At which strain along [001] under uniaxial stress does the mean nearest-neighbour distance of AlF3 (ReO3 type) come to 1.7921 Å, within a tolerance of 0.0010 Å? Calculations with PBEsol, carried out in VASP 6.6.1, are used to answer this. Runs were possible at -1.5, 0, +1.5 and +3 % only, and the discussion below is confined to these settings.

At +1.5 %, the initial calculation yields a value of 1.8086 Å. At -1.5 %, the calculation gives 1.7921 Å. This setting was selected because the preceding value was too high and because stretching a crystal usually moves its atoms apart. The result agrees with the target of 1.7921 Å to within the tolerance, so no further runs are required.